The search covers 12 crystals of space group I4/mmm for a volume per atom of 18.32 Å³ ± 0.70 Å³. Each candidate is calculated separately with PBE in VASP.

Mean atomic mass is already known for each candidate:

```
candidate	mean atomic mass (u)
Y2Mo2C	76.34
Zn2Sn5N	92.29
Ta4Sb	169.11
B3O	12.11
Sc2SiF2	31.20
Be2S3	22.84
CdW2	160.03
Li2Zr2O3	34.90
Ca3W	76.02
Tl2Ru	169.94
InP3	51.94
HfB12	23.71
```

The choice is guided by earlier results for crystals of space group I4/mmm: where the mean atomic mass is higher, the volume per atom is mostly larger as well.

1. Starting with Li2Zr2O3, the calculated volume per atom is 13.72 Å³.
2. Y2Mo2C follows, chosen for its higher mean atomic mass of 76.34 u. Result: 24.14 Å³.
3. A straight line through the last two results puts the target at a mean atomic mass of about 53.19 u. Closest among those left is InP3 (51.94 u), which gives 18.85 Å³.

That meets the target within the tolerance. This crystal is the one sought, and the search ends here.